### Finding the biaxial strain in the (100) plane that gives ScAl6GaN8 (C2/m) a chosen strain normal to the plane

For ScAl6GaN8 (C2/m), the strain normal to the plane depends on the biaxial strain in the (100) plane. The search seeks a strain normal to the plane of -0.611 %, within 0.100 %. The calculations use VASP with PBEsol. Calculations are available only at -1.5, -0.75, +0.75 and +1.5 %.

The search starts at +1.5 %. This gives -1.119 %. The last result was too low. In general, a crystal that is stretched in a plane usually gets thinner across it. This led to +0.75 % as the next setting, with a result of -0.571 %. This is within the tolerance, and the search ended. An interpolation between the runs places exactly -0.611 % at about +0.805 %.